The question here is which number of layers brings the electron affinity of SnO (P4/nmm) to 3.49 eV, within 0.08 eV. We answer it with PBE+D3(BJ) calculations in GPAW. Results can be obtained for 1, 2, 3 and 5 layers and nothing in between.

The first run, at 3 layers, gives 3.83 eV.

It is too high so far, but one run alone cannot tell us which way to move. A second run at 2 layers gives 3.52 eV. That is within the tolerance, so the search ends here after two runs.